Task: find the pressure that brings the minimum optical phonon frequency of Ti (hcp) to 100.92 cm⁻¹ (tolerance 1.00 cm⁻¹). Method: LDA, program: SIESTA. Runs can be carried out at 0, 5, 10 and 15 GPa and at no other setting.

At 0 GPa, the first run yields 107.28 cm⁻¹. The first run lies at a limit of the range, and its result is too high. Only one direction is left. The run at 10 GPa gives 94.31 cm⁻¹. A line through the last two points meets the target at about 4.9 GPa. The run at 5 GPa, the nearest setting, yields 100.75 cm⁻¹. The result lies within the tolerance, and the search stops here, after three runs.